## Finding the pressure that gives Ga2TeSe (P-6m2) a target lattice parameter a

Using rVV10 in the unnamed plane-wave code, the pressure was adjusted from run to run to bring the lattice parameter a of Ga2TeSe (P-6m2) to 3.9559 Å, within 0.0050 Å. The available settings are limited to 0, 1, 2, 3 and 4 GPa.

Run 1 is at 0 GPa and gives 4.0246 Å. It is known that pressure usually shortens the lattice parameters. As the value at this point was too high, 1 GPa was chosen next and returned 3.9963 Å. On a straight-line estimate the target falls at about 2.4 GPa, so the next run is at the nearest setting, 2 GPa. It gives 3.9702 Å. The last two runs, joined by a straight line, point to about 2.5 GPa. Taking the nearest available setting, 3 GPa, gives 3.9461 Å. No setting meets the target. The results for the neighbouring settings 2 GPa and 3 GPa lie either side of 3.9559 Å, but neither falls within the tolerance. The closer of the two is 3 GPa, at 3.9461 Å, and a straight line between them reaches 3.9559 Å at about 2.6 GPa.